Searching crystals that contain calcium for a target linear thermal expansion coefficient at 300 K

Among 11 crystals that contain calcium, one with a linear thermal expansion coefficient at 300 K of 13.17 ×10⁻⁶/K (tolerance 0.30 ×10⁻⁶/K) is sought. Each candidate is calculated in turn with LDA in Quantum ESPRESSO.

Earlier calculations give the shear modulus of each candidate:

\begin{tabular}{lrr}
\hline
candidate & structure & shear modulus (GPa) \\
\hline
Ca2SeS & P4/mmm & 41 \\
CaSe & rock salt & 38 \\
SrCaS2 & P4/mmm & 40 \\
CaCl2 & fluorite & 17 \\
CaF2 & fluorite & 48 \\
CaH2 & fluorite & 34 \\
CaS & rock salt & 45 \\
SrCaO2 & P4/mmm & 73 \\
CaTe & rock salt & 28 \\
CaO & rock salt & 87 \\
CaTl & CsCl type & 22 \\
\hline
\end{tabular}

Earlier results for crystals that contain calcium show that those with a higher shear modulus mostly have a smaller linear thermal expansion coefficient at 300 K. This guides the choice.

First: CaCl2, giving 22.00 ×10⁻⁶/K.

Too high. Next is SrCaO2, whose shear modulus is higher (73 GPa). Result: 12.96 ×10⁻⁶/K.

The result meets 13.17 ×10⁻⁶/K within the tolerance, and this crystal is the one looked for.